Selection of a crystal by density from crystals that contain titanium

The aim is to find which of 14 crystals that contain titanium has a density of 6.673 g/cm³, within 0.200 g/cm³. The density is calculated with PBE in VASP, one candidate at a time.

Known values of the mean atomic mass for the candidates:

| candidate | mean atomic mass (u) |
|---|---|
| Ca2TiTeO6 (C2/m) | 35 |
| Ti4MoC5 (R-3m) | 35 |
| TiAl2W (P4/mmm) | 71 |
| TiNbO4 (I4_1md) | 34 |
| TiIn (R-3m) | 81 |
| BaTi4Pb3O12 (I4mm) | 57 |
| TiCrN2 (P6_3/mmc) | 32 |
| Ti2NbMo3N6 (P3m1) | 47 |
| CaLa2TiO6 (R-3) | 46 |
| TiWSeS (P3m1) | 86 |
| TiTa3C4 (C2/m) | 80 |
| Ca3Ti2SnO9 (Amm2) | 32 |
| Hf3TiSe8 (P-4m2) | 101 |
| TiTaAl4 (F222) | 56 |

In crystals that contain titanium, earlier results link a higher mean atomic mass mostly to a higher density. This trend guides which candidate comes next.

TiNbO4 comes first and gives 4.971 g/cm³.

To raise the result, TiTaAl4 is chosen for its higher mean atomic mass of 56 u. It gives 5.564 g/cm³.

A linear estimate from the last two results gives a mean atomic mass of about 97 u. The closest remaining candidate, Hf3TiSe8 at 101 u, yields 7.204 g/cm³.

The last two results, joined by a straight line, point to a mean atomic mass of about 86 u. The nearest candidate left is TiWSeS (86 u), which gives 9.071 g/cm³.

The result for TiWSeS moved away from the target, against the rule of thumb, so the mean atomic mass does not decide alone. The search continues. Since the value exceeds the target, BaTi4Pb3O12 follows, with a lower mean atomic mass (57 u) and a result of 6.685 g/cm³.

This lies within tolerance, so this crystal is the one sought.